For Cs2ZrI3Br3 (R3m), we searched for the biaxial strain in the (0001) plane yielding an effective hole mass of 0.826 mₑ within 0.008 mₑ, with each run calculated at the PBEsol level in SIESTA 5.4.2. The geometries were taken from earlier relaxations performed with r2SCAN. Runs can be carried out only at 0, +1, +2 and +3 %, with no intermediate settings.

The search starts at 0 % with a result of 0.783 mₑ. With the first run placed at one end of the range of settings and its result too low, all remaining candidates lie on a single side. Among them, +1 % comes next, and it gives 0.828 mₑ.

This value is within the tolerance, so the search ends after two runs. An exact value of 0.826 mₑ would correspond, by interpolation, to about +0.96 %.